Using PBEsol in Quantum ESPRESSO, we search for the share of N replaced by C at which the lattice parameter c of ZrTi3Nb2N6 (P4/mmm) equals 12.9990 Å within 0.0030 Å. The available settings are limited to 0, 4.17, 8.33 and 16.67 %.

We start at 4.17 % and obtain 12.9405 Å.

Too low. One point gives no direction, so the second run is at 16.67 %, giving 12.9976 Å. The result meets the target of 12.9990 Å within tolerance, and the search is complete.